The task was to find the biaxial strain in the (001) plane that brought the density of Rb3KNi2O4 (Amm2) to 3.380 g/cm³, within 0.010 g/cm³. Each run was a PBE calculation done in the unnamed plane-wave code. We restricted ourselves to -2.4, -1.2, 0, +1.2 and +2.4 %, because no calculations could be carried out at any other setting.

Our first run was at 0 %. It gave 3.438 g/cm³. We were too high at this stage. Since stretching a crystal usually lowers its density, we moved to +2.4 %, on the side that should correct this. That run gave 3.316 g/cm³.

Using a linear estimate from the last two runs, we expected the target at about +1.1 %. The run at +1.2 %, the nearest available setting, gave 3.374 g/cm³. Since this was close enough to the target of 3.380 g/cm³, no further runs were needed.